For ZnCdO2 (P3m1), the thickness of a film with (11-20) faces giving a mean nearest-neighbour distance of 2.0012 Å within 0.0010 Å is located with MACE-MPA-0 calculations in MACE. The settings available for runs are limited to 5.1, 6.8, 8.4 and 10.1 Å.

A first run is made at 8.4 Å, giving 2.0146 Å. Too high. A second run at 10.1 Å is needed to establish the direction and gives 2.0185 Å. Going the other way, a run at 5.1 Å gives 1.9912 Å. The results at 5.1 Å and 8.4 Å bracket the target. The next run, at 6.8 Å, gives 2.0014 Å. This result lies within the tolerance of the target value, so no further runs were made.